Which of 9 crystals of the CdI2 type has a volume per atom of 28.1 Å³, within 0.3 Å³? We calculate the volume per atom for one candidate at a time, using HSE06 in VASP. The mean atomic mass of each candidate is already known. It is listed below.

| candidate | mean atomic mass (u) |
|---|---|
| SnS2 | 60.94 |
| HfS2 | 80.87 |
| BeBr2 | 56.27 |
| ZrSe2 | 83.06 |
| HfTe2 | 144.56 |
| ZrS2 | 51.78 |
| BeI2 | 87.60 |
| MnI2 | 102.91 |
| SnSe2 | 92.22 |

Earlier results for crystals of the CdI2 type show a trend. Those with a higher mean atomic mass mostly have a larger volume per atom. I used this to choose the next candidate.

The search begins with SnS2. Its volume per atom is 25.4 Å³.

That value is too low. We move to a higher mean atomic mass and take ZrSe2, whose mean atomic mass is 83.06 u. The result is 28.0 Å³.

That matches the target of 28.1 Å³ within the tolerance. The search ends with this crystal.